Task for La4Ni3O8 (I4/mmm): tune the pressure until the change in volume per atom hits -5.140 %, within 0.200 %. All runs use PET-OMAD-S in UPET 0.3.1. The setup allows runs at 2, 4, 6 and 8 GPa and at no other settings.

Starting point 4 GPa. Result: -2.642 %. Too high so far, and the direction is unclear from a single run. We add a run at 8 GPa: -5.052 %. That is within the tolerance. The search takes two runs in total.